**Searching films that contain phosphorus for a given ionisation energy**

Task: among 11 films that contain phosphorus, identify one whose ionisation energy is 5.56 eV to within 0.08 eV. The ionisation energy is obtained with PBEsol calculations in Quantum ESPRESSO 7.5, one crystal at a time. The candidates and their mean nearest-neighbour distances, as found in earlier calculations, are given in the table.

| candidate | crystal structure | film | mean nearest-neighbour distance (Å) |
|---|---|---|---|
| BaLi4P2(110) | I4_1/amd | 6.6 Å | 2.553 |
| CaCuP(11-20) | P6_3/mmc | 4.0 Å | 2.394 |
| Al2PN(11-20) | P3m1 | 5.2 Å | 1.966 |
| Al2GaP2N(11-20) | P3m1 | 5.5 Å | 2.101 |
| GaBP2(11-20) | P3m1 | 7.0 Å | 2.028 |
| Ta3P3Se2O13(100) | – | 10 Å, Se at the surface | 1.700 |
| BaLiGaP2(100) | I-4m2 | 4.0 Å | 2.460 |
| Al3GaIn2As3P3(010) | Cm | 18.2 Å | 2.405 |
| B2PN(11-20) | P3m1 | 5.8 Å | 1.568 |
| Al2GaP3(010) | Imm2 | 11.6 Å | 2.344 |
| GaP(11-20) | wurtzite | 5.7 Å | 2.327 |

In earlier results for films that contain phosphorus, the mean nearest-neighbour distance and ionisation energy mostly move in opposite directions, a larger mean nearest-neighbour distance going with a lower ionisation energy. This shapes the choice.

1. Starting with Al2GaP2N(11-20), the calculated ionisation energy is 5.38 eV.
2. Too low, so GaBP2(11-20) is tried next, with its smaller mean nearest-neighbour distance of 2.028 Å. Result: 5.18 eV.
3. For GaBP2(11-20) the value moved the wrong way, so the mean nearest-neighbour distance is clearly not the only factor. The search carries on. Since the value falls short of the target, we choose a smaller mean nearest-neighbour distance: Al2PN(11-20) (1.966 Å), which gives 5.39 eV.
4. Since the value falls short of the target, we choose a smaller mean nearest-neighbour distance: Ta3P3Se2O13(100) (1.700 Å), which gives 5.55 eV.

We have found the crystal matching 5.56 eV, after four runs.